Search over pressure for a target volume per atom of TiAu (CsCl type)

We search for the pressure that brings the volume per atom of TiAu (CsCl type) to 17.433 Å³ ± 0.050 Å³, using EAM in LAMMPS 22 Jul 2025. The accessible settings are limited to 0, 2.5, 5 and 7.5 GPa.

A first calculation at 0 GPa returns 18.069 Å³. Because pressure lowers the volume per atom, a value that is too high points to 5 GPa as the next setting. That run gives 17.433 Å³. This is within the tolerance, so the search ends after two runs.